This experiment determines, with LDA in Elk 10.4.9, the strain along [0001] under uniaxial stress at which Cd2SeS (P3m1) has a minimum direct gap within 0.01 eV of 0.34 eV. The structures used here come from an earlier relaxation carried out with PBE. Only the settings -1.5, -0.75, 0, +0.75 and +1.5 % are available for the calculations.

Run 1, at 0 %, gives 0.40 eV. The value exceeds the target, and one run does not show which way to go, so -1.5 % is tried next. It gives 0.45 eV. The last two runs, joined by a straight line, place the target at about +1.80 %. At +1.5 %, the nearest setting available, the result is 0.35 eV. The value is within the tolerance, which ends the search after three runs.

The table below records every run in the sequence in which it was made.

| strain (%) | minimum direct gap (eV) |
|---|---|
| 0 | 0.40 |
| -1.5 | 0.45 |
| 1.5 | 0.35 |